Finding a crystal with a given degree of spin polarisation near the Fermi level among crystals that contain germanium

The question here is which of 12 crystals that contain germanium has a degree of spin polarisation near the Fermi level of 47.3 %, to within 3.0 %. We calculate the degree of spin polarisation near the Fermi level for one candidate at a time with r2SCAN in GPAW. The mean atomic mass of all candidates is already available, as shown in the following table.

| candidate | mean atomic mass (u) |
|---|---|
| In2CuGeO6 (P-6m2) | 46.18 |
| Co2ReGe (Heusler) | 94.18 |
| MnPtGe (P4_2/mmc) | 107.55 |
| CrCo2Ge (Heusler) | 60.62 |
| ZnCo2Ge (Heusler) | 63.97 |
| CdCo2Ge (Heusler) | 75.73 |
| MnCo2Ge (Heusler) | 61.36 |
| CoCu2GeTe4 (I-42m) | 96.13 |
| CdCuSiGeO6 (R3) | 37.27 |
| Fe4Co2SiGe (P-4m2) | 55.25 |
| Mn2AlCo4Ge (P4/mmm) | 55.65 |
| Sr2CrGeO6 (Fm-3m) | 39.59 |

Among crystals that contain germanium, a higher mean atomic mass has mostly gone with a lower degree of spin polarisation near the Fermi level in earlier results. We use this to choose the next candidate.

1. A first calculation, for ZnCo2Ge, yields a degree of spin polarisation near the Fermi level of 29.9 %.
2. The result is too low. Choosing a lower mean atomic mass, we take Fe4Co2SiGe, whose mean atomic mass is 55.25 u, and get 25.4 %.
3. Contrary to the rule of thumb, Fe4Co2SiGe takes us further from the target. The mean atomic mass evidently does not decide everything, and we carry on. Since the value is too low, a crystal with a lower mean atomic mass comes next. That is Sr2CrGeO6, at 39.59 u, and it yields 100.0 %.
4. The last two results, taken on a straight line, reach the target at a mean atomic mass of approximately 50.65 u. The candidate closest to this value is In2CuGeO6 (46.18 u), for which the result is 48.8 %.

This crystal is the one sought, which ends the search after four runs.